Task: among 13 crystals that contain mercury, find one with a minimum optical phonon frequency of 24.7 cm⁻¹ ± 2.0 cm⁻¹. Each candidate is calculated separately with r2SCAN in VASP. Table: volume per atom of each candidate, from earlier calculations.

```
candidate	structure	volume per atom (Å³)
Cu2HgSiSe4	I-42m	22.6
TaHg3	Cu3Au type	20.0
Cd3HgSe4	P3m1	29.1
Cd2HgS3	I-4m2	25.7
Mg2HgSeS2	P3m1	24.8
Hg2Pt	P4/mmm	22.6
Cu2HgSiTe3S	Cm	25.7
CaHgO2	R-3m	17.5
Hg2SeS	R3m	27.9
HgTe	wurtzite	35.6
CdHgTeSe	Pmm2	32.3
Hg4TeSeS2	P3m1	29.3
CdHgSeS	R3m	27.5
```

In earlier results for crystals that contain mercury, volumes per atom and minimum optical phonon frequencies mostly move in opposite directions: a larger volume per atom, a lower minimum optical phonon frequency. The selection follows this trend.

HgTe comes first and gives 17.1 cm⁻¹. The result is below the target. We move to a smaller volume per atom and take CdHgTeSe (32.3 Å³), which gives 19.4 cm⁻¹. The linear estimate is a volume per atom of about 24.7 Å³. Of the remaining candidates, Mg2HgSeS2 comes closest with 24.8 Å³, and it gives 31.6 cm⁻¹. From the last two results, a linear estimate puts the target near a volume per atom of 29.0 Å³. The next candidate is therefore Cd3HgSe4, with 29.1 Å³. It gives 21.1 cm⁻¹. A straight line through the last two results gives a target volume per atom of about 27.6 Å³. CdHgSeS, at 27.5 Å³, is the closest one left and yields 25.0 cm⁻¹. The crystal fits the target 24.7 cm⁻¹. The search is finished.